# Volume per atom among crystals that contain lithium

We seek, among 11 crystals that contain lithium, a crystal whose volume per atom is 21.68 Å³ to within 0.50 Å³. Each candidate is calculated in turn using PET-OMat-S+D3(BJ) in UPET. The table lists the known mean atomic mass of every candidate.

```
candidate	mean atomic mass (u)
Li4SiCS6 (C2)	21.68
Cs2Li2SiO4 (P-1)	41.31
Li4Br3Cl (Pm-3m)	37.87
LiICl2 (R-3m)	51.19
Li7SbO6 (R3)	19.02
Li2TiWO6 (R3)	34.16
LiH3CO3 (Pna2_1)	8.75
Li2ZrSeO6 (R3)	28.01
SrLi2SiO4 (P3_121)	24.20
Li2CdSnS4 (I-42m)	46.66
LiO (P6_3/mmc)	11.47
```

Among crystals that contain lithium, a higher mean atomic mass mostly goes with a larger volume per atom, according to earlier results. The search uses this rule.

For Li4SiCS6, the first candidate, the calculation gives 17.93 Å³. The result falls short of the target. We therefore choose Li2ZrSeO6, whose mean atomic mass is higher (28.01 u), and obtain 9.98 Å³. Contrary to the expected trend, Li2ZrSeO6 lies further from the target. The mean atomic mass alone does not decide the outcome, and we proceed. Since that is too low, we pick a crystal with a higher mean atomic mass, namely LiICl2 at 51.19 u. It gives 31.21 Å³. A straight line through the last two results puts the target at a mean atomic mass of about 40.78 u. Of the remaining candidates, Cs2Li2SiO4 comes nearest (41.31 u). It gives 15.94 Å³. Linear estimate from the last two points: a mean atomic mass of about 45.02 u. The closest remaining candidate is Li2CdSnS4, at 46.66 u, which gives 22.02 Å³. The condition is satisfied, and the search is complete after five runs.